We have 9 crystals with the fcc structure and want the one whose bulk modulus is 105 GPa, give or take 6 GPa. Each candidate is calculated separately with optB86b-vdW in VASP 6.6.1.

Previous calculations have already provided the mean nearest-neighbour distance of all candidates, as shown here:

```
candidate  mean nearest-neighbour distance (Å)
Ni                                       2.466
Pd                                       2.761
La                                       3.676
Au                                       2.914
Pt                                       2.792
Cu                                       2.545
Ag                                       2.891
Ti                                       2.880
Ru                                       2.680
```

Earlier results for crystals with the fcc structure show that those with a larger mean nearest-neighbour distance mostly have a lower bulk modulus. That is a useful guide when choosing the next candidate.

For Ti, the first one tried, the bulk modulus is 114 GPa. We are above the target, so I chose Ag, which has a larger mean nearest-neighbour distance (2.891 Å). The calculation gives 108 GPa. So this crystal is the one, found after two runs.